Question for this entry: at which pressure does the lattice parameter c of GeSnPbC (P3m1) come to 16.016 Å (within 0.020 Å)? I answer it with rev-vdW-DF2 runs in VASP. My runs have to be done at one of 0, 1, 2 and 4 GPa.

Starting at 0 GPa, I get 16.150 Å. So far the result is too high. I know that pressure usually shortens the lattice parameters, so the next setting to try was 1 GPa. It gave 16.053 Å. Right direction, not far enough. Next is 2 GPa, further on, which gives 15.974 Å. The search ends here. 16.016 Å lies between what 1 GPa and 2 GPa give, and there is nothing available between them. Both results are outside tolerance. Closest: 1 GPa, 16.053 Å. Linear estimate for the target: about 1.5 GPa.